Finding the strain along [0001] under uniaxial stress that gives BN (P6_3/mmc) the wanted volume per atom

At which strain along [0001] under uniaxial stress does the volume per atom of BN (P6_3/mmc) reach 8.845 Å³, within 0.010 Å³? I answer this question with LDA calculations in Quantum ESPRESSO 7.5. I can only run the calculation at the following settings: 0, +1, +2 and +3 %.

A run at +2 % comes first, and it yields 8.932 Å³. My result is too high at this point. Since stretching a crystal usually gives it more volume, the next setting should be +1 %. It gives 8.844 Å³.

With this I have reached 8.845 Å³ within the tolerance, after two runs in all. Between the runs, an interpolation places exactly 8.845 Å³ at roughly +1.01 %.